Our goal is a crystal with an ionisation energy of 5.01 eV, allowing 0.09 eV either way. There are 9 films with (010) faces to choose from, and each calculation, done with PBE in VASP 6.6.1, covers one of them.

For each candidate, the mean nearest-neighbour distance is known from earlier calculations and is shown in the table.

| candidate | crystal structure | film | mean nearest-neighbour distance (Å) |
|---|---|---|---|
| ZrHfO4(010) | P2_1/m | 7.2 Å | 2.0206 |
| ZrTiO4(010) | P2_12_12 | 10.3 Å | 1.9052 |
| Cs3RbK2Au6Se6(010) | – | 11 Å, K at the surface | 2.8001 |
| ZrWN2O2(010) | Pc | 15.3 Å | 1.9371 |
| GaCuSeS(010) | Cc | 3.9 Å | 2.2651 |
| NaBiS2(010) | Fdd2 | 8.8 Å | 2.6745 |
| Ga2SbAs(010) | Pmc2_1 | 7.3 Å | 2.5495 |
| LiSbSe2(010) | Cm | 11.4 Å | 2.6069 |
| TaGaO4(010) | Pmc2_1 | 5.0 Å | 1.9603 |

For films with (010) faces, earlier results show the mean nearest-neighbour distance and the ionisation energy mostly moving in opposite directions, so a larger mean nearest-neighbour distance suggests a lower ionisation energy. That guides our choice.

Starting with TaGaO4(010), we get 7.87 eV. That's above the target. Next is Cs3RbK2Au6Se6(010), whose mean nearest-neighbour distance is larger at 2.8001 Å, and it gives 4.09 eV. The last two results define a straight line that meets the target at a mean nearest-neighbour distance of around 2.5957 Å. The nearest remaining crystal is LiSbSe2(010) (2.6069 Å), which gives 4.95 eV. This crystal fits the target, and the search is done.